### The share of Sn replaced by Ge at which Si3Sn3N8 (Pm) reaches a target density

Calculations with PET-OMAD-S in UPET locate the share of Sn replaced by Ge at which the density of Si3Sn3N8 (Pm) comes to 4.767 g/cm³, accepting a deviation of 0.030 g/cm³. We compute this quantity only at 0, 33.3, 66.7 and 100 %.

At 100 %, the calculation yields 4.311 g/cm³. Because the first run sits at an extreme setting and its value falls short of the target, every remaining candidate lies on one side. The next run uses 33.3 % and yields 4.771 g/cm³. With this value inside the tolerance around the target of 4.767 g/cm³, the search concludes.